**Searching crystals that contain manganese for a target volume per atom**

The candidates are 11 crystals that contain manganese, and the target is a volume per atom of 11.401 Å³, within 0.200 Å³. Calculations with PBEsol in VASP treat them one at a time. The mean atomic mass of each candidate is already known and listed below.

| candidate | mean atomic mass (u) |
|---|---|
| Sr2MnTeO6 (I4/m) | 45.38 |
| MnO (R-3m) | 35.47 |
| MnFe2NiB4 (Pm) | 33.57 |
| NaLiMn2Cl6 (R3) | 35.25 |
| Mn6ZnAgCN (P4mm) | 52.89 |
| Ti2MnAl2FePd2 (P-4m2) | 59.17 |
| Mn3Ga (Cu3Au type) | 58.63 |
| MnWB8 (P2/m) | 32.53 |
| MnN (NiAs type) | 34.47 |
| MgMnO3 (cubic perovskite) | 25.45 |
| Mn3Zn4Mo (P4/mmm) | 65.29 |

Earlier results show a trend among crystals that contain manganese: the mean atomic mass and the volume per atom mostly rise together, so a higher mean atomic mass points to a larger volume per atom. The candidates are chosen accordingly.

1. Calculation starts with Ti2MnAl2FePd2, whose volume per atom comes out at 13.361 Å³.
2. This is too high, so a crystal with a lower mean atomic mass is next: Mn6ZnAgCN, with 52.89 u. It gives 11.047 Å³.
3. A linear estimate from the last two results places the target near a mean atomic mass of 53.85 u. The closest remaining candidate is Mn3Ga (58.63 u), which yields 11.485 Å³.

This crystal meets the target of 11.401 Å³, so the search ends after three runs.